### Tuning the volume per atom of MoN (P6_3/mmc) by biaxial strain in the (11-20) plane

The task is to locate the biaxial strain in the (11-20) plane at which MoN (P6_3/mmc) reaches a volume per atom of 9.75 Å³, with a tolerance of 0.01 Å³. Calculations were done with PBEsol in the unnamed plane-wave code. Only the following settings can be checked: -1.5, -1, -0.5 and 0 %.

Starting at 0 % yields 9.81 Å³.

Current result: too high. It is known that stretching a crystal usually gives it more volume. That points to -1 %, which gives 9.68 Å³.

On a linear estimate the target lies at about -0.46 %. Running at the nearest available setting, -0.5 %, yields 9.75 Å³.

This lies within tolerance of the target of 9.75 Å³, and the search ends after three runs.